The aim is to find the share of Se replaced by S at which the lattice parameter c of InSbSe (Pm) reaches 7.5968 Å, within 0.0040 Å. This is determined by calculations with HSE06+D3 in VASP. Runs can be carried out at 0, 25, 50, 75 and 100 % and at no other settings.

Starting at 100 % gave 7.5384 Å.

The first run was made at the extreme end of the available settings, and its result was too low. Only settings on one side therefore remain, and 75 % was taken next. It gave 7.5946 Å. This lies within the tolerance, and the search was completed.